Goal: among 9 crystals of space group I-4m2 that contain tellurium, find one with a lattice parameter a of 5.9806 Å within 0.0200 Å. The lattice parameter a is computed with AM05 in VASP for one candidate after another. The mean atomic mass is already known for every candidate and is listed below.

| candidate | mean atomic mass (u) |
|---|---|
| GeBi2Te4 | 143.00 |
| SnBi2Te4 | 149.58 |
| GeSb2Te4 | 118.08 |
| Sc2GeTe2Se2 | 82.24 |
| PbBi2Te4 | 162.22 |
| GeSb2Te2Se2 | 104.18 |
| InGeBiTe4 | 129.55 |
| GeBiSbTe4 | 130.54 |
| GeBi2Te2Se2 | 129.10 |

Earlier results for crystals of space group I-4m2 that contain tellurium show that those with a higher mean atomic mass mostly have a larger lattice parameter a. I used this to guide the choice.

For GeBiSbTe4, the first candidate, I get 6.0888 Å. Above the target, so next comes GeSb2Te4, whose mean atomic mass is lower at 118.08 u. It gives 6.0260 Å. The straight line through the last two results meets the target near a mean atomic mass of 109.07 u, so I ran GeSb2Te2Se2, whose mean atomic mass of 104.18 u is the closest left. It gives 5.8267 Å. Result: no match. Based on the results so far and the search rule, the crystal I am looking for should have a mean atomic mass between 104.18 u and 118.08 u, but none of the untried candidates falls in that range. The closest was GeSb2Te4, at 6.0260 Å. Total effort: three runs.